The band gap of 13 crystals of space group P1 that contain nitrogen is calculated one by one with PBE in Quantum ESPRESSO until one comes within 0.100 eV of 1.418 eV.

Each candidate's mean atomic mass is known beforehand and is shown in the following table.

```
candidate     mean atomic mass (u)
TaNbAl2N4O2                  41.58
TiSi2GeN4O2                  26.47
Al10GaBN12                   21.60
ZrSi2GeN4O2                  30.80
Mg4HfSi2SnN8                 35.17
AlGa2In3N6                   49.58
SiGe3N4O2                    33.40
HfSi2GeN4O2                  39.53
Al2GaInN4                    36.82
ScAl2Ga2N5                   30.84
In4As2PN                     81.76
Al4GaIn3N8                   39.64
MgSiGeSnN4                   37.47
```

Since earlier results for crystals of space group P1 that contain nitrogen show that those with a higher mean atomic mass mostly have a smaller band gap, the mean atomic mass of each candidate offered a guide to where its band gap would lie.

1. The first candidate is MgSiGeSnN4, and its band gap comes out as 1.630 eV.
2. The result lies above the target. The next candidate therefore has a higher mean atomic mass: Al4GaIn3N8, at 39.64 u, which gives 1.435 eV.

With this, the search has found the crystal it was looking for after two runs.